At what biaxial strain in the (001) plane does the volume per atom of ScAlN2 (P-4m2) come to 12.318 Å³, within 0.010 Å³? To answer this, we carried out PBE calculations with CP2K. Only the settings -2.4, -1.6, -0.8 and 0 % are accessible in these calculations.

Starting at 0 %, we obtain 12.588 Å³. Our value is too high. We know that stretching a crystal usually gives it more volume, so the next setting to try is -1.6 %, and it yields 12.412 Å³. Fitting a straight line to the last two points gives an estimate of about -2.45 %. The next run is at the nearest available setting, -2.4 %, and gives 12.314 Å³. With this, the target of 12.318 Å³ is met within the tolerance, and the search is finished after three runs.